Finding a crystal with a chosen mean nearest-neighbour distance among crystals of space group P3m1 that contain carbon

Among 11 crystals of space group P3m1 that contain carbon, I looked for one with a mean nearest-neighbour distance of 2.24 Å, within 0.01 Å. I calculated the mean nearest-neighbour distance with PBE in VASP, one candidate at a time. Here are the candidates with their mean atomic mass, which I had before the search.

| candidate | mean atomic mass (u) |
|---|---|
| VGaC2 | 36.2 |
| Si3Ge2C3 | 33.2 |
| ZrMoCN | 53.3 |
| NbGaC2 | 46.7 |
| Hf3Cr3CN5 | 64.5 |
| ZrHf2BC2 | 80.5 |
| Ta4NbWC6 | 89.4 |
| Al2Mo2CN3 | 37.5 |
| ZrNbC | 65.4 |
| SiSnC2 | 42.7 |
| TiW3CN3 | 81.7 |

Among crystals of space group P3m1 that contain carbon, the earlier calculations mostly pair a higher mean atomic mass with a larger mean nearest-neighbour distance. I applied this rule only to crystals of space group P3m1 that contain carbon when choosing the next candidate.

1. For the first candidate, ZrHf2BC2, I obtained 2.34 Å.
2. To bring the value down, I turned to a crystal with a lower mean atomic mass. That was ZrNbC, at 65.4 u, which gave 2.24 Å.

With this result within the tolerance, the search is over after two runs, and this is the crystal I was after.